Finding a target minimum direct gap among crystals that contain nitrogen

Calculations in VASP with MS2 give the minimum direct gap of one candidate at a time. The search covers 8 crystals that contain nitrogen. The target is 4.31 eV, within 0.20 eV. All structures come from an earlier relaxation with PBE.

The table lists the known mean atomic mass of each candidate:

```
candidate  structure  mean atomic mass (u)
MgGeN2          Ima2                    31
NaGeN         P6_3mc                    37
AlB4N5           R3m                    14
ScAlIn2N4       P4mm                    45
AlGa4N5        I-4m2                    38
AlN         wurtzite                    20
ScInN2            Cm                    47
HfCrN2           P-6                    65
```

The choice is guided by earlier results. In crystals that contain nitrogen, a higher mean atomic mass mostly comes with a smaller minimum direct gap.

Candidate one is MgGeN2. Its calculated minimum direct gap is 0.23 eV. That is too low. So a crystal with a lower mean atomic mass comes next: AlB4N5, whose mean atomic mass is 14 u. It gives 4.31 eV. It meets the tolerance. This crystal is the answer, found after two runs.